### Finding the share of Se replaced by Te at which Ga2SeS (single layer) reaches a target band gap

Here the share of Se replaced by Te is varied until the band gap of Ga2SeS (single layer) comes to 1.63 eV, allowing 0.06 eV either way. Each run is an r2SCAN calculation in GPAW. The set of settings is fixed at 0, 25, 50, 75 and 100 %, and runs outside that set are not possible.

The first calculation is at 100 % and yields 1.37 eV. At an end of the range, the first value was too low. There is nothing further out to try, so the search steps inward to 50 %, where the value is 1.86 eV. A straight line through the last two runs reaches the target at about 73 %. The nearest available setting is 75 %, which gives 1.64 eV. That counts as a match for the target, and the search is finished after three runs.

Here are all the runs described above, in the order they were made:

```
share replaced (%),band gap (eV)
100,1.37
50,1.86
75,1.64
```